The question here is at which biaxial strain in the (0001) plane the density of SiGe (P-6m2) reaches 3.875 g/cm³, within 0.010 g/cm³. It is answered with Tersoff calculations in LAMMPS 22 Jul 2025. For this question the available runs cover -1.6, -0.8, 0, +0.8 and +1.6 % only.

The search begins at 0 %, where the result is 3.929 g/cm³. Given that stretching a crystal usually lowers its density, a result that is too high calls for a move toward +1.6 %. The run there gives 3.833 g/cm³. A straight line through the last two runs reaches the target at about +0.90 %. The nearest available setting is +0.8 %, which gives 3.881 g/cm³. The result lies within the allowed deviation from the target, so the search ends after three runs.